The aim here is to find the isotropic strain for which ZnTe (zinc blende) has a volume per atom of 26.80 Å³, to within 0.04 Å³. Calculations were carried out with the unnamed code at the r2SCAN level. Runs are available at -2.09, -1.97, -1.38, -0.73, 0, +1.34 and +1.36 % and at no other settings.

Starting at 0 %, we obtain 28.56 Å³. The value obtained so far is too high. Since a stretched lattice has more volume per atom, the next run was made at -1.38 %, which gives 27.39 Å³. A straight line through the last two runs reaches the target at about -2.076 %. The nearest available setting is -2.09 %, which gives 26.81 Å³. This meets the target within the tolerance, and the search is therefore complete.